Among crystals that contain cadmium: finding a crystal with a given minimum direct gap

Among 13 crystals that contain cadmium, we looked for one with a minimum direct gap of 0.47 eV, within 0.04 eV. The minimum direct gap was calculated with SCAN+rVV10 in VASP, candidate by candidate.

The table shows the mean nearest-neighbour distance of the candidates, as found in earlier calculations.

| candidate | mean nearest-neighbour distance (Å) |
|---|---|
| MgCd2S3 (Immm) | 2.6516 |
| CdSe (P6_3/mmc) | 2.6419 |
| Zn3CdSe4 (P-4m2) | 2.4701 |
| Cd5HgSe2S4 (P3m1) | 2.5551 |
| Cd2HgSeS2 (Imm2) | 2.5524 |
| HfCdN2 (P3m1) | 2.1667 |
| MgCd3Se2S2 (R3m) | 2.5495 |
| CdSe (NiAs type) | 2.8434 |
| CdS (zinc blende) | 2.5329 |
| CdTe (wurtzite) | 2.8125 |
| Mg2ZnCdTe4 (P3m1) | 2.7373 |
| ZnCd2SeS2 (Imm2) | 2.4093 |
| CdAg2SiTe4 (I-42m) | 2.6254 |

Among crystals that contain cadmium, a larger mean nearest-neighbour distance had mostly gone with a smaller minimum direct gap in earlier results. We used this to choose.

Mg2ZnCdTe4 was calculated first. The minimum direct gap was 1.45 eV. That was too high. So a crystal with a larger mean nearest-neighbour distance came next: CdSe (NiAs type), with 2.8434 Å. It gave 0.47 eV. This was the one. It met the target of 0.47 eV, and the search ended after two runs.